The question here is at which biaxial strain in the (0001) plane the density of CdCu2O3 (P3m1) reaches 6.33 g/cm³, within 0.01 g/cm³. I answered it with PBEsol calculations in VASP 6.6.1. I should say that runs are possible at -1.6, -0.8, 0, +0.8 and +1.6 % and at nothing in between.

The first run, at -0.8 %, gave 6.38 g/cm³.

Up to now the value is too high. It is known that stretching a crystal usually lowers its density. Following that, the search moves on to 0 %, where the result is 6.33 g/cm³.

This result is close enough to 6.33 g/cm³, so no further runs are needed. The search took two runs in total.